The density of TiWSi2 (Pmc2_1) depends on the strain along [010] under uniaxial stress. We look for the strain along [010] under uniaxial stress that gives 8.387 g/cm³, within 0.005 g/cm³. For this we run r2SCAN calculations in VASP 6.6.1. Only a fixed set of settings is available. These are -1.5, -0.75, 0, +0.75 and +1.5 %.

At 0 %, the first run gives 8.360 g/cm³.

Our value is too low. It is known that stretching a crystal usually lowers its density. This points to −0.75 % as the next setting. With −0.75 %, the value is 8.386 g/cm³. The result agrees with 8.387 g/cm³ within the tolerance. The search ends after two runs.